The question is which of 8 crystals of four elements has a density of states near the Fermi level of 0.495 states/eV per atom, within 0.010 states/eV per atom. The density of states near the Fermi level is calculated one candidate at a time with LDA in PySCF. Structural relaxation was done separately, using r2SCAN+rVV10. The following table gives the mean atomic mass of all candidates. These values were available before the search.

| candidate | structure | mean atomic mass (u) |
|---|---|---|
| HfSi3Ge2C2 | P3m1 | 54.0 |
| ReSnTe3S | P3m1 | 120.0 |
| Al2B2SbN3 | P-6m2 | 29.9 |
| TaSi3Ge2C2 | P3m1 | 54.3 |
| GaGe2SbTe5 | P3m1 | 108.3 |
| ReWTe3S | P3m1 | 130.8 |
| InSbAsP | R3m | 85.6 |
| ReMoTe3S | P3m1 | 116.2 |

Among crystals of four elements, a higher mean atomic mass mostly goes with a higher density of states near the Fermi level. The search uses this rule to choose the next candidate.

We start with TaSi3Ge2C2. The calculation gives 0.355 states/eV per atom. This is too low. A crystal with a higher mean atomic mass is next: InSbAsP, with 85.6 u. It gives 0.162 states/eV per atom. The result for InSbAsP moved away from the target, against the rule of thumb. So mean atomic mass is not all that counts. To raise the result, a crystal with a higher mean atomic mass is taken: ReWTe3S (130.8 u). Its result is 0.495 states/eV per atom. This is the crystal that was looked for. No further candidates need to be checked.